What biaxial strain in the (0001) plane gives YB2 (P6/mmm) a density of 4.995 g/cm³, within 0.009 g/cm³? PBE calculations in VASP provide the answer. The choice is limited to 0, +0.8, +1.6 and +2.4 %, since runs are possible only there.

Starting at 0 %, the value is 5.063 g/cm³. So far the result is too high, and stretching a crystal usually lowers its density. The search therefore continues with +1.6 %, giving 4.937 g/cm³. A straight line through the last two runs reaches the target at about +0.86 %. The nearest available setting, +0.8 %, gives 5.000 g/cm³. This meets the target of 4.995 g/cm³ within the tolerance after three runs.

The table below lists all runs in the order in which they were made.

| strain (%) | density (g/cm³) |
|---|---|
| 0 | 5.063 |
| 1.6 | 4.937 |
| 0.8 | 5.000 |